Target: a mean nearest-neighbour distance of 1.9578 Å for NbSiC2 (R3m), with a tolerance of 0.0007 Å. The setting to vary is the strain along [1-100] under uniaxial stress, and the calculations use PBEsol in VASP. We can only run the calculations at -1.5, -0.75, 0, +0.75 and +1.5 %.

Run one is at 0 %. It gives 1.9540 Å.
Our value is too low, and stretching a crystal usually moves its atoms apart. The search therefore moves to +1.5 %, where we get 1.9574 Å.
The result matches the target within the tolerance, so we stop here.